**Finding the pressure that gives NiPt2IrSi4 (Pm) a chosen volume per atom**

The aim is to find the pressure at which the volume per atom of NiPt2IrSi4 (Pm) reaches 13.572 Å³, within 0.090 Å³. Calculations with PBE in VASP 6.6.1 answer this. Runs could be carried out at 0, 4, 8 and 16 GPa and at no other setting.

Starting at 16 GPa, the calculation returns 13.392 Å³. It is known that pressure lowers the volume per atom. With the current value too low, this fixes the side on which the next setting lies. The run at 8 GPa gave 13.844 Å³. The target of 13.572 Å³ is not reached within the tolerance by any available setting. It lies between the results for 8 GPa and 16 GPa, which are neighbours in the range. The result for 16 GPa is nearer, at 13.392 Å³. A linear estimate puts the target at about 12.8 GPa.